### Finding a suitable minimum direct gap among films with (100) faces

Among 14 films with (100) faces, the aim was to find one with a minimum direct gap of 1.84 eV, within 0.10 eV. Each candidate was calculated separately with PBE in VASP. Before the search, the mean nearest-neighbour distance of each candidate was collected from earlier calculations:

```json
[
  {"candidate": "AgInTe2(100)", "crystal structure": "P-42_1m", "film": "14.7 Å", "mean nearest-neighbour distance (Å)": 2.734},
  {"candidate": "In5AsP4(100)", "crystal structure": "I-4m2", "film": "6.4 Å", "mean nearest-neighbour distance (Å)": 2.577},
  {"candidate": "In5Sb2As3(100)", "crystal structure": "Imm2", "film": "6.8 Å", "mean nearest-neighbour distance (Å)": 2.712},
  {"candidate": "KMgAs(100)", "crystal structure": "P4/nmm", "film": "4.6 Å", "mean nearest-neighbour distance (Å)": 2.812},
  {"candidate": "LaTaSi2O8(100)", "crystal structure": "I-4m2", "film": "10.4 Å", "mean nearest-neighbour distance (Å)": 1.740},
  {"candidate": "Al2SbAs(100)", "crystal structure": "P-4m2", "film": "14.8 Å", "mean nearest-neighbour distance (Å)": 2.555},
  {"candidate": "Sc5InN6(100)", "crystal structure": "C2/m", "film": "20.5 Å", "mean nearest-neighbour distance (Å)": 2.233},
  {"candidate": "Zn5TeSeS3(100)", "crystal structure": "Imm2", "film": "8.0 Å", "mean nearest-neighbour distance (Å)": 2.359},
  {"candidate": "Cs2SeC2SN2(100)", "crystal structure": "–", "film": "8 Å, Se at the surface", "mean nearest-neighbour distance (Å)": 1.828},
  {"candidate": "YClO(100)", "crystal structure": "P4/nmm", "film": "3.9 Å", "mean nearest-neighbour distance (Å)": 2.404},
  {"candidate": "MgBe2Pb2S5(100)", "crystal structure": "C2/m", "film": "19.3 Å", "mean nearest-neighbour distance (Å)": 2.293},
  {"candidate": "MgZnO2(100)", "crystal structure": "Pmn2_1", "film": "5.0 Å", "mean nearest-neighbour distance (Å)": 1.922},
  {"candidate": "Nb2O5(100)", "crystal structure": "C2/m", "film": "19.5 Å", "mean nearest-neighbour distance (Å)": 1.865},
  {"candidate": "Ga5AsP4(100)", "crystal structure": "Imm2", "film": "7.9 Å", "mean nearest-neighbour distance (Å)": 2.369}
]
```

Since earlier results for films with (100) faces mostly paired a larger mean nearest-neighbour distance with a smaller minimum direct gap, this was used to decide which candidate to try.

The first calculation was for Cs2SeC2SN2(100), and the result was 3.84 eV. The value was too high. The next candidate therefore had a larger mean nearest-neighbour distance: Zn5TeSeS3(100), with 2.359 Å, which gave 1.41 eV. From a straight line through the last two results, the target corresponded to a mean nearest-neighbour distance of about 2.265 Å. Among the candidates left, MgBe2Pb2S5(100) was nearest at 2.293 Å. Its result was 1.06 eV. The result for MgBe2Pb2S5(100) did not follow the rule of thumb and moved away from the target. Other factors besides the mean nearest-neighbour distance must have played a part, and the search went on. To bring the value up, a candidate with a smaller mean nearest-neighbour distance was needed. The choice was Sc5InN6(100), at 2.233 Å, and its result was 0.24 eV. Contrary to the rule of thumb, the result for Sc5InN6(100) was further from the target. So the mean nearest-neighbour distance was not all that counted, and I carried on with the search. To bring the value up, a candidate with a smaller mean nearest-neighbour distance was needed. The choice was Nb2O5(100), at 1.865 Å, and its result was 1.83 eV. The result was within the tolerance, so this crystal was the one looked for.